### Finding the biaxial strain in the (0001) plane that gives SrCa2F6 (P-3m1) a chosen band gap

Suppose we want the band gap of SrCa2F6 (P-3m1) to be 6.96 eV, within 0.01 eV. At which biaxial strain in the (0001) plane does this happen? We find out through calculations with PBE, run in CP2K 2026.2. Only -3.6, -2.4, -1.2 and 0 % are available as settings for the runs, and any answer must be chosen from among them.

Our first calculation, at 0 %, yields 6.83 eV.

Since the first run sat at the edge of the available settings and its value was too low, all remaining candidates lie on one side. Of these, -2.4 % comes next, and it gives 6.96 eV. The result lies within the tolerance, which means the search is finished. Reaching 6.96 eV took two runs.